The bulk modulus across crystals of space group C2 that contain palladium and the search for a desired value

Among 8 crystals of space group C2 that contain palladium, we seek one whose bulk modulus is 154.1 GPa within 2.0 GPa, calculating candidates one by one with PET-OMat-S in UPET.

The table below lists the formation energy of each candidate, taken from calculations carried out previously.

```
candidate  formation energy (eV/atom)
NiPd5C2                         0.149
Ni3Pd3C2                        0.128
V4Pd5Pt3                       -0.402
PdPt5Si3                       -0.706
Pd5Pt3W4                       -0.206
Ni5PdC2                         0.078
Cu3Pd7                         -0.054
Li2Pd7Pt7                      -0.234
```

Which candidate to try is decided with reference to crystals of space group C2 that contain palladium, for which earlier work shows that a higher formation energy is mostly accompanied by a lower bulk modulus. First in line is Li2Pd7Pt7, with a calculated bulk modulus of 171.9 GPa. This is too high, so a crystal with a higher formation energy is taken next: Cu3Pd7, whose formation energy is -0.054 eV/atom. It gives 154.2 GPa. This is the crystal that was sought, and the search ends after two runs.